# Screening tin-doped crystals for a target change in volume per atom

The task is to find, among 11 tin-doped crystals, a crystal whose change in volume per atom is 1.4 % to within 0.1 %. Each candidate is calculated separately using the unnamed code with r2SCAN+D3(BJ). Here are the known values of the distance to the site's neighbours for the candidates, taken from earlier calculations.

```
candidate   crystal structure                      defect  mean distance to neighbours (Å)
Al4As3P                  Amm2  Sn-doped, cell of 64 atoms                            2.585
Cu3PSe4                 I-42m  Sn-doped, cell of 40 atoms                            2.545
AlGa3O6                    R3  Sn-doped, cell of 40 atoms                            2.130
HfTaNbC3                 I4mm  Sn-doped, cell of 30 atoms                            2.286
In3Te4                   R-3m  Sn-doped, cell of 28 atoms                            3.063
Ti2GaC               P6_3/mmc  Sn-doped, cell of 32 atoms                            2.960
Al4Ga2P3N3               P3m1  Sn-doped, cell of 48 atoms                            2.418
AlP                 NiAs type  Sn-doped, cell of 72 atoms                            2.609
SbTe                    P-3m1  Sn-doped, cell of 48 atoms                            3.109
Bi3Te2S                 P-3m1  Sn-doped, cell of 36 atoms                            3.122
InB2N3                   P3m1  Sn-doped, cell of 48 atoms                            2.052
```

Earlier results for tin-doped crystals show that those with a larger distance to the site's neighbours mostly have a smaller change in volume per atom, and I used this to guide my choice.

First I calculated Sn-doped AlP, and the change in volume per atom is 1.0 %. Since the result is too low, I moved to Sn-doped Al4Ga2P3N3, whose distance to the site's neighbours is smaller at 2.418 Å. The result is 1.3 %. This crystal meets the target of 1.4 %, and I stopped the search here.